# Selecting from crystals that contain calcium by maximum zone-centre phonon frequency without LO shift

Which of 9 crystals that contain calcium has a maximum zone-centre phonon frequency without LO shift of 256.70 cm⁻¹, within 20.00 cm⁻¹? The maximum zone-centre phonon frequency without LO shift is calculated for one candidate at a time with PBE in VASP 6.6.1. The volume per atom of each candidate is known from earlier calculations and is listed in the following table.

| candidate | structure | volume per atom (Å³) |
|---|---|---|
| CaTiSeO2 | P3m1 | 15.194 |
| Ca2ZrPbO6 | P4/mmm | 14.665 |
| CaMgSi | Pnma | 22.918 |
| CaPb2TeO6 | Fm-3m | 14.712 |
| CaTiTeO2 | P4/mmm | 18.318 |
| CaMg7Si4 | P-43m | 22.537 |
| CaMg7Sn4 | P-43m | 27.495 |
| CaPbF4 | R-3m | 15.973 |
| CaSnF6 | R-3 | 18.511 |

For crystals that contain calcium, earlier results indicate that the maximum zone-centre phonon frequency without LO shift is mostly lower when the volume per atom is larger. The search makes use of this. For CaMgSi, the first candidate, the maximum zone-centre phonon frequency without LO shift comes out as 286.33 cm⁻¹. The value exceeds the target, so we turn to a larger volume per atom and calculate CaMg7Sn4 (27.495 Å³), which yields 263.66 cm⁻¹. With 263.66 cm⁻¹, CaMg7Sn4 meets the target, so two runs were needed in total.